Search over the biaxial strain in the (0001) plane for a target mean nearest-neighbour distance of TiO2 (P3_221)

For TiO2 (P3_221), the biaxial strain in the (0001) plane was varied to bring the mean nearest-neighbour distance to 1.7752 Å, within 0.0005 Å. Each run was a rigid-ion Morse calculation in LAMMPS 22 Jul 2025. For this question, the available settings were -1.5, -0.75, 0, +0.75 and +1.5 %, and each run used one of these values.

A first run was made at 0 %. It gave 1.7804 Å. At this point the value was too high. From physics, stretching a crystal usually moves its atoms apart. Following this, -0.75 % was run next and gave 1.7783 Å. The last two runs, joined by a straight line, pointed to about -1.86 %. Since the nearest available setting was -1.5 %, the run was made there. It gave 1.7754 Å. This was within the tolerance of the target, so the search ended.